### Selecting among crystals that contain germanium a crystal with a chosen minimum direct gap

This section shows how to search a set of 8 crystals that contain germanium for a minimum direct gap of 0.910 eV, within 0.100 eV. The minimum direct gap of each candidate is calculated in turn with PBE+D3(BJ) in CP2K 2026.2.

For each candidate, the formation energy is known from earlier calculations and is shown below.

```
candidate,structure,formation energy (eV/atom)
Ag2HgGeS4,I-4,-0.30
MgAg2GeS4,I-4,-0.60
Rb3LiGe4,Pnma,-0.26
Cs3LiGe4,Pnma,-0.27
K3LiGe4,Pnma,-0.28
SiGeO4,C2,-2.10
RbGeIBr2,P4/mmm,-1.23
GeO2,Ima2,-1.46
```

For crystals that contain germanium, earlier results suggest a simple rule: where the formation energy is higher, the minimum direct gap is mostly smaller. We let this rule guide the search.

A first calculation is made for Cs3LiGe4. The result is 1.042 eV. Because this is too high, the next run is for Rb3LiGe4, a crystal with a higher formation energy (−0.26 eV/atom). It yields 0.948 eV. This crystal meets the target within the tolerance, which concludes the search.